Target: a volume per atom of 15.9 Å³, tolerance 0.8 Å³, among 11 crystals of space group P6/mmm. The calculations use PBE in the unnamed code and treat one candidate at a time.

The mean atomic mass of every candidate is already known:

```
candidate,mean atomic mass (u)
Sn2Sb,119.7
Cu4W,87.6
AlB2,16.2
Hf5F,151.9
Sn4Bi2O,129.8
WSi4B,51.2
BAs2,53.6
MnAl5,31.6
Pd4B,87.3
B5O,11.7
PTe2,95.4
```

Earlier results for crystals of space group P6/mmm show a trend: the mean atomic masses and volumes per atom mostly rise together. This trend steers the choice of the next candidate.

For Sn4Bi2O, the first candidate, the calculation gives 30.9 Å³.

Since the value is too high, we choose MnAl5, whose mean atomic mass is lower at 31.6 u. Its result is 14.7 Å³.

From a straight line through the last two points, the target falls at a mean atomic mass of about 38.9 u. We take WSi4B (51.2 u), the nearest one left, and get 13.3 Å³.

The result for WSi4B breaks the expected trend and moves away from the target, so more than the mean atomic mass counts. Since the value is too low, we choose Pd4B, whose mean atomic mass is higher at 87.3 u. Its result is 17.3 Å³.

The result exceeds the target. We move to a lower mean atomic mass and pick BAs2 (53.6 u), which gives 16.4 Å³.

This is the crystal sought. The search takes five runs in all.